Here the goal is a density of 5.100 g/cm³ for AlIn7Sb5P3 (P3m1), within 0.008 g/cm³, and the setting to vary is biaxial strain in the (0001) plane. All runs use PET-OMAD-S in UPET. Settings other than 0, +0.8, +1.6 and +2.4 % could not be run, so only those values are covered.

I began at +0.8 % and got 5.211 g/cm³.

Given that stretching a crystal usually lowers its density and that the result is too high, +1.6 % is next. That run returned 5.154 g/cm³.

Based on a straight line through the previous two runs, about +2.36 % should do it. Running at +2.4 %, the nearest option, gives 5.098 g/cm³.

Close enough: the result is within tolerance, and three runs were needed in total.

For reference, this table lists every run from the steps above, in order.

```
strain (%)  density (g/cm³)
0.8                   5.211
1.6                   5.154
2.4                   5.098
```